**Identification of a crystal with a target band gap among crystals of space group P3m1 that contain phosphorus**

Which of the 12 crystals of space group P3m1 that contain phosphorus has a band gap of 0.216 eV? A result within 0.050 eV is accepted, and the band gap is obtained for each candidate separately from PBE+D3(BJ) calculations in GPAW 26.7.0. Earlier calculations give the formation energy of the candidates, which is tabulated below.

| candidate | formation energy (eV/atom) |
|---|---|
| GaIn2Sb2P | -0.09 |
| AlInSbP | -0.17 |
| AlBP2 | -0.02 |
| ZrPCl | -1.19 |
| In3AsP2 | -0.20 |
| Ga3As2P | -0.32 |
| InB3P2N2 | -0.03 |
| MgCdPI | -0.49 |
| GaIn2As2P | -0.19 |
| PtPI | -0.20 |
| Zn2PI | -0.35 |
| Al3AsP2 | -0.52 |

Earlier results for crystals of space group P3m1 that contain phosphorus show that those with a higher formation energy mostly have a smaller band gap. This is used to guide the choice of the next candidate.

The search is begun with AlInSbP, for which 0.150 eV is obtained.

As the result is too low, In3AsP2 is taken next, its formation energy of -0.20 eV/atom being lower. The calculation gives 0.214 eV.

The search is concluded here, as this crystal gives the required value.